### Identification of a crystal with a given Fermi velocity among crystals that contain niobium

It was to be determined which of 8 crystals that contain niobium has a Fermi velocity of 2.311 ×10⁵ m/s within 0.200 ×10⁵ m/s. Candidates were calculated one after the other using FLEUR at the WC level. The geometries used were obtained from a preceding relaxation with LDA.

The table below gives the previously known mean atomic mass of each candidate.

```
candidate        mean atomic mass (u)
TaNbP2 (P3m1)                    84.0
TaNbC2 (P-6m2)                   74.5
La2ScNb (Pmm2)                  103.9
TaNbN2 (P4/mmm)                  75.5
Lu2ScNb (Pmm2)                  122.0
ZrNbN2 (P-6m2)                   53.0
TaNbN2 (P3m1)                    75.5
TiNbSi2 (Pmmm)                   49.2
```

Among crystals that contain niobium, a higher mean atomic mass has mostly been found together with a lower Fermi velocity in earlier results. The choice of the next candidate is guided by this. A first calculation for La2ScNb gave 2.545 ×10⁵ m/s. A result above the target was obtained, so Lu2ScNb was selected, having a higher mean atomic mass of 122.0 u. The calculation gave 2.363 ×10⁵ m/s. This crystal meets the tolerance and is recorded as the result of the search, which required two runs.